Here I determine, with PBE calculations in VASP, the strain along [100] under uniaxial stress at which GaInTe2 (I222) has a volume per atom of 31.52 Å³ within 0.02 Å³. The available settings are -1, 0, +1 and +2 %, and I have no runs between them.

I start at 0 %, which gives 31.21 Å³. Because stretching a crystal usually gives it more volume and the current value is too low, the next setting to try is +2 %. It gives 31.51 Å³. This is within the tolerance, so I stopped after two runs.